# Reaching a target volume per atom in Si7C9 (Pmm2) by varying the pressure

Goal: a volume per atom of 12.933 Å³ for Si7C9 (Pmm2), within 0.030 Å³, by choosing the pressure. Method: r2SCAN+rVV10, run in the unnamed code. Runs are available only at 0, 0.5, 1, 1.5 and 2 GPa.

The search starts at 0.5 GPa, which gives 13.087 Å³. At this point the value is too high. A known fact helps here: pressure lowers the volume per atom. It points the search toward 1.5 GPa. The value for 1.5 GPa is 12.790 Å³.

Draw a straight line through the last two results. It meets the target near 1.02 GPa. We run the nearest setting, 1 GPa, and get 12.931 Å³. The target was 12.933 Å³. This result lies within the tolerance, so we stop after three runs.

All runs so far are collected below in the order in which they were carried out.

| pressure (GPa) | volume per atom (Å³) |
|---|---|
| 0.5 | 13.087 |
| 1.5 | 12.790 |
| 1 | 12.931 |